We determine at what biaxial strain in the (001) plane the in-plane stress of Hf3NbO8 (Pm-3m) comes to 15.3 GPa within a tolerance of 2.0 GPa. The calculations are carried out with PET-OMat-S in UPET. Runs are available at -3, -1.5, +1.5 and +3 % and at no other setting.

The first run, at -3 %, gives -20.1 GPa. As the current result is too low and more stretching needs more tensile stress, the search continues on the side this indicates, with +1.5 %. That run gives 8.1 GPa.

Fitting a straight line to the last two results suggests a setting of about +2.6 %. The run at +3 %, which is closest to this estimate, gives 16.0 GPa. Since this falls inside the tolerance, the search ends, after three runs in total.